Calculations with r2SCAN+D3(BJ) in GPAW were used to locate the share of Ta replaced by Sb at which the lattice parameter a of Ta2Se (P4/nmm) came to 3.43 Å, within 0.01 Å. Only the settings 0, 6.25, 12.5 and 25 % were available for the calculations.

We started at 0 % and obtained 3.37 Å. An extreme setting was used first, and its result was too low. This left settings on one side only. Of these, 6.25 % was calculated next, with a result of 3.41 Å.

Continuing in the same direction beyond the last setting, a run at 25 % gave 3.45 Å. A linear estimate based on the last two runs gave about 15.6 %, and the next calculation was made at the nearest setting, 12.5 %. It gave 3.43 Å. The run at 12.5 % gave 3.43 Å, which met the target of 3.43 Å, after four runs in total.